Band gap of Si3Ge3N8 (P-6) as a function of biaxial strain in the (0001) plane

The question is: what biaxial strain in the (0001) plane brings the band gap of Si3Ge3N8 (P-6) to 4.786 eV, to within 0.004 eV? The calculations use HSE06@PBE in GPAW 26.7.0. The crystal structures were relaxed beforehand with a different method, PBEsol. Runs can be done at -2.25, -1.5, -0.75 and 0 %, and at no other setting.

The first setting tried is 0 %, which gives 4.607 eV.

The result of the first run, made at the edge of the range of settings, was below the target. This leaves settings on one side only. Of these, -1.5 % is run next, with the result 4.777 eV.

That was a step in the right direction, though not far enough. At -2.25 %, further on, the result is 4.786 eV.

The result meets the target of 4.786 eV within the tolerance. The search stops here.